I looked for a Debye temperature of 279 K, within 20 K, among 15 crystals of the CsCl type. Each candidate was calculated in turn, using PBEsol in VASP 6.6.1. From earlier calculations, the candidates have the following mean nearest-neighbour distances.

| candidate | mean nearest-neighbour distance (Å) |
|---|---|
| InPd | 2.8135 |
| RuSi | 2.5207 |
| LuPd | 2.9377 |
| CaMn | 3.1305 |
| RuGe | 2.5971 |
| ZrOs | 2.8129 |
| CePt | 3.0359 |
| LaTe | 3.3534 |
| CaIn | 3.2880 |
| PtBi | 3.0031 |
| VW | 2.6413 |
| PtSn | 2.8804 |
| GaRh | 2.5944 |
| TiBe | 2.5157 |
| CrW | 2.5943 |

The choice follows a trend seen for crystals of the CsCl type: where the mean nearest-neighbour distance is larger, the Debye temperature is mostly lower. The first run was for LaTe. It gave a Debye temperature of 231 K. That is too low, so I picked a crystal with a smaller mean nearest-neighbour distance: CaIn, at 3.2880 Å. It gave 243 K. Drawing a straight line through the last two points gives a mean nearest-neighbour distance of roughly 3.0918 Å. CaMn, at 3.1305 Å, is the nearest one left. It gave 266 K. This one fits, so I stopped here.